## Finding the biaxial strain in the (110) plane that gives GeSn (I-4m2) a target in-plane stress

The goal is an in-plane stress of 0.6 GPa, within 0.1 GPa, for GeSn (I-4m2), and the setting we vary is the biaxial strain in the (110) plane. All runs use PBE in GPAW. The settings open to us are -1, -0.5, +0.5 and +1 %, and no runs are possible in between.

A first run at -0.5 % comes out at -0.6 GPa.

Our current value is too low. Physics points the way here: more stretching needs more tensile stress. Following that, we moved to +0.5 % and obtained 0.6 GPa. The result is within the tolerance, which completes the search after two runs.